Finding the biaxial strain in the (100) plane at which Sc3Ta3Cd2 (P-4m2) reaches the wanted density

This report tracks a search for the biaxial strain in the (100) plane that brings the density of Sc3Ta3Cd2 (P-4m2) to 9.32 g/cm³ within 0.01 g/cm³, using PET-OMat-S in UPET 0.3.1. Runs are possible only at -1, 0, +1 and +2 %.

Starting at 0 % gives 9.26 g/cm³.

The value so far is too low. Since stretching a crystal usually lowers its density, the next run used -1 %, which gave 9.32 g/cm³. The target, 9.32 g/cm³, is met within tolerance. Search complete.